Matching a set density of states near the Fermi level within crystals of four elements

Which of these 8 crystals of four elements has a density of states near the Fermi level of 0.93 states/eV per atom, within 0.03 states/eV per atom? We find out by calculating one candidate after another with PW91+SOC in GPAW. All structures were first relaxed with PBEsol. The calculations here then started from them. Each candidate with its mean atomic mass, which we already have:

| candidate | structure | mean atomic mass (u) |
|---|---|---|
| Na2Mg2SeC | Pmm2 | 31 |
| BaNa2IN | P4/mmm | 65 |
| ZrTaZnPd | P4mm | 111 |
| BaNa2NCl | P4/mmm | 47 |
| Si3Ge3SnC | Amm2 | 54 |
| ZrTaZnPt | P4mm | 133 |
| ZrTaZnIr | P4mm | 132 |
| BaNa2BrN | P4/mmm | 55 |

In earlier results for crystals of four elements, mean atomic mass and density of states near the Fermi level mostly rise together: a higher mean atomic mass, a higher density of states near the Fermi level. That tells us where to look. The first run, for Si3Ge3SnC, gives 0.24 states/eV per atom. Too low, so we go to a higher mean atomic mass: ZrTaZnIr (132 u), which gives 0.81 states/eV per atom. The value falls short. A higher mean atomic mass should help, so ZrTaZnPt, at 133 u. It gives 0.91 states/eV per atom. This crystal meets the condition, and the search ends here.